Lattice parameter a of Ta4NbC5 (I4/mmm) and the pressure required for a given value

At what pressure does the lattice parameter a of Ta4NbC5 (I4/mmm) reach 3.1554 Å, within 0.0010 Å? Calculations with PBE in VASP are used to answer this. Only the settings 0, 2, 4 and 8 GPa may be used for the runs.

The first calculation, at 0 GPa, yields 3.1678 Å. The value so far is too high. Since pressure usually shortens the lattice parameters, the next setting is 4 GPa, which gives 3.1549 Å. That result lies within the tolerance, and the search is complete. By interpolation between runs, the setting for exactly 3.1554 Å is roughly 3.84 GPa.